The aim here is to find the pressure at which the lattice parameter a of BaSrSeO (P4/mmm) reaches 4.150 Å, to within 0.006 Å. This was done with calculations using SevenNet-l3i5 in SevenNet 0.13.0. Because the available runs cover just 0, 2, 4 and 6 GPa, the question can only be answered to the resolution of these settings.

The first run, at 0 GPa, gives 4.203 Å.

It is known that pressure usually shortens the lattice parameters. As the result up to this point was too high, this pointed towards 2 GPa, which gave 4.154 Å.

The result is within the tolerance of the target, so the search finished after two runs.